Among 10 crystals that contain lithium, one with a density of 4.51 g/cm³, within 0.10 g/cm³, is sought. Candidates are calculated one at a time with MACE-MPA-0 in MACE.

Each candidate's mean atomic mass, known beforehand, is given below.

| candidate | structure | mean atomic mass (u) |
|---|---|---|
| Li7NbO6 | R3 | 17 |
| NaLiNb2O6 | R32 | 31 |
| Li2NbSbO6 | Amm2 | 32 |
| Li2MgPb | P6_3/mmc | 61 |
| Li4ZnAg2Ge | R3m | 48 |
| NaLiTa2Se6 | R3 | 87 |
| Li2MnCoP2 | P-4m2 | 32 |
| Li3Sb | Fm-3m | 36 |
| Li3PdRu3O8 | R-3m | 37 |
| LiAl3 | I4/mmm | 22 |

The choice is guided by earlier results for crystals that contain lithium, in which the density is mostly higher where the mean atomic mass is higher. First, Li3Sb is calculated, giving 3.36 g/cm³. This result is too low, so a crystal with a higher mean atomic mass is taken next: Li2MgPb, with a mean atomic mass of 61 u. It gives 4.48 g/cm³. With this value inside the tolerance, the search is complete after two runs.